The aim is to find the biaxial strain in the (0001) plane at which the in-plane stress of HgPbO3 (R32) reaches 3.901 GPa, within 0.400 GPa. This is determined with PBEsol calculations in CP2K. Runs are available at -2, -1, +1 and +2 % and at no intermediate or further settings.

Starting at +1 %, the calculated value is 2.049 GPa. The result so far is too low. Since more stretching needs more tensile stress, the next run used +2 %, which gave 4.030 GPa. The target is reached at +2 %, where the value is 4.030 GPa.